### WSiGe (I4mm): the pressure required for a prescribed lattice parameter c

To determine at which pressure the lattice parameter c of WSiGe (I4mm) comes to 7.953 Å (within 0.006 Å), we performed a series of PBEsol calculations with the unnamed code. Runs can be carried out only at 0, 3, 6 and 12 GPa, with no intermediate settings.

A first calculation at 0 GPa gives a value of 8.006 Å. So far the value is too high. It is known that pressure usually shortens the lattice parameters, and the search therefore continues with 6 GPa, for which we obtain 7.941 Å. Since the target falls between the values at 0 GPa and 6 GPa, we chose 3 GPa, which lies in between, and obtained 7.973 Å. The target of 7.953 Å lies between the results for the neighbouring settings 3 GPa and 6 GPa, but neither result is within the tolerance. The closer of the two is 6 GPa, with 7.941 Å, and a straight line between the two results reaches the target at about 4.9 GPa.